A screen of crystals that contain calcium for a chosen volume per atom

Calculations with PBEsol in the unnamed plane-wave code, performed for one candidate at a time, were used to find which of 9 crystals that contain calcium has a volume per atom of 18.339 Å³, within 0.500 Å³. Already known for all candidates, the mean atomic mass is shown below.

```
candidate   structure  mean atomic mass (u)
CaZn3Ga          I4mm                 61.19
CaMg5N4            C2                 21.76
CaLiBi         P4/nmm                 85.33
CaZnSi2O6        C2/c                 25.76
CaZnO2          P-4m2                 34.36
Ba2CaZr3O9       Cmmm                 48.83
Ca3Ag3SbP2      P-62m                 69.73
Ca2In2SbAs         Pm                 84.41
CaS         rock salt                 36.07
```

Among crystals that contain calcium, a higher mean atomic mass has mostly gone with a larger volume per atom in earlier results. The search was guided by this relation. The first candidate, Ba2CaZr3O9, gives a volume per atom of 14.322 Å³. The result falls short of the target. Moving to a higher mean atomic mass, we calculated CaZn3Ga (61.19 u) and obtained 18.277 Å³. The search among crystals stopped here, with the sought crystal identified after two runs.